We want to find, among 13 single layers, a crystal whose minimum direct gap is 1.75 eV, allowing 0.06 eV. The minimum direct gap is calculated for one candidate after another with PBEsol+D3 in SIESTA. For each candidate the mean nearest-neighbour distance is known from earlier calculations, and the values are as follows.

```
candidate	mean nearest-neighbour distance (Å)
CuI	2.6058
ZnBi2Se4	2.7707
Sb2Se3	2.7375
SrPbPI	2.9714
SnS2	2.5872
Bi2Sb2Te3Se3	2.9072
BiSbSe3	2.8641
Al2SeS	2.3909
MgSn3O4	2.1167
CuCl	2.3321
ZnGeBr6	2.5319
MgCdCl4	2.5414
CuBr	2.4857
```

Among single layers, a larger mean nearest-neighbour distance has mostly gone with a smaller minimum direct gap in earlier results. We use this to decide which candidate to try. For MgCdCl4, the first candidate, the minimum direct gap is 4.44 eV. The result exceeds the target. Next comes Bi2Sb2Te3Se3, with a larger mean nearest-neighbour distance of 2.9072 Å, and it gives 1.14 eV. Treating the last two results as lying on a straight line, we expect the target near a mean nearest-neighbour distance of 2.8396 Å. We take BiSbSe3, whose mean nearest-neighbour distance of 2.8641 Å is closest, and get 1.14 eV. Since the value is too low, we pick a candidate with a smaller mean nearest-neighbour distance. That is Sb2Se3, at 2.7375 Å, which yields 0.86 eV. Contrary to the rule of thumb, Sb2Se3 took us further from the target. The mean nearest-neighbour distance alone does not decide the outcome, and we carry on. Since the value is too low, we pick a candidate with a smaller mean nearest-neighbour distance. That is SnS2, at 2.5872 Å, which yields 1.76 eV. The search is complete after five runs, since this crystal meets the requirement.